Task: pick out, from 11 crystals that contain gallium, one with a formation energy of -0.633 eV/atom (within 0.080 eV/atom). The formation energy comes from MACE-MPA-0+D3(BJ) runs in MACE 0.3.16, one crystal per run.

The table shows the mean nearest-neighbour distance for every candidate, taken from earlier calculations.

```
candidate        structure  mean nearest-neighbour distance (Å)
GaInS2                P3m1                                 2.45
LiGaO2            P4_12_12                                 1.87
AlGa2In3Sb6             Cm                                 2.71
GaIn3Cd2O8            R-3m                                 2.11
Al4GaAs5              Imm2                                 2.45
Ga5InN6                 R3                                 1.96
Ga4TeSe2S             P3m1                                 2.46
KGaSiO4               P6_3                                 1.85
NbGaO4               P-4m2                                 1.94
Al4Ga2In2Te3Se5         Pm                                 2.52
MgGaInO4              Imma                                 2.03
```

In crystals that contain gallium, mean nearest-neighbour distance and formation energy mostly move together. Those with a larger mean nearest-neighbour distance tend to have a higher formation energy. We choose with this in mind.

KGaSiO4 comes first. Its formation energy is -2.554 eV/atom. The result is below the target. We move to Ga4TeSe2S, with a larger mean nearest-neighbour distance of 2.46 Å. Its result is -0.534 eV/atom. A smaller mean nearest-neighbour distance should bring the value down. So we try GaInS2, at 2.45 Å. The result is -0.643 eV/atom. This crystal meets the target of -0.633 eV/atom. The search is complete.